Finding the compressive stress along x that gives InSb (zinc blende) a target volume per atom

The target here is a volume per atom of 34.93 Å³ for InSb (zinc blende), accepted within 0.10 Å³. Runs at different values of the compressive stress along x are calculated with r2SCAN in the unnamed code until one meets it. Runs are available only at the following settings: 0, 1, 5 and 8 GPa.

A first run is made at 0 GPa. It gives 35.22 Å³.

With the first run at the edge of the available settings already too high, the search can only continue in one direction. It proceeds to 1 GPa, where the result is 34.95 Å³. The search is complete after two runs, because this value is within the tolerance.